### Value of the share of Ge replaced by Ga for a chosen maximum zone-centre vibration frequency in Ni3Ge (Cu3Au type)

Calculations with r2SCAN in the unnamed code are used to find the share of Ge replaced by Ga that brings the maximum zone-centre vibration frequency of Ni3Ge (Cu3Au type) to 297.82 cm⁻¹, within 0.50 cm⁻¹. Calculations are available only at the following settings: 0, 33.3, 66.7 and 100 %.

At 66.7 %, the first run yields 295.35 cm⁻¹. This is too low, and one run does not show which way to go. A second run at 0 % gives 299.83 cm⁻¹. The last two runs, joined by a straight line, meet the target at about 30 %. The run at 33.3 %, the nearest available, gives 297.91 cm⁻¹. This meets the target of 297.82 cm⁻¹: 33.3 % gives 297.91 cm⁻¹, after three runs.